# Search over thickness of a film with (001) faces for a chosen mean nearest-neighbour distance of HfSnSe4 (I4_1/a)

The question is at which thickness of a film with (001) faces the mean nearest-neighbour distance of HfSnSe4 (I4_1/a) reaches 2.6729 Å, within 0.0030 Å. This is answered by calculations with PBE in CP2K 2026.2. Runs can only be performed at the following settings: 3.4, 6.9, 10.3 and 13.7 Å.

At 3.4 Å, a value of 2.6182 Å is obtained. A result that is too low at the edge of the range leaves only one direction open. Accordingly, 6.9 Å was chosen next, giving 2.6429 Å. The change was in the right direction but too small, so the next run was made further on, at 10.3 Å. This gives 2.6635 Å. Moving in the same direction, a run at 13.7 Å was made, since the last step did not go far enough. It yields 2.6716 Å. This falls within the tolerance, so the search is complete after four runs.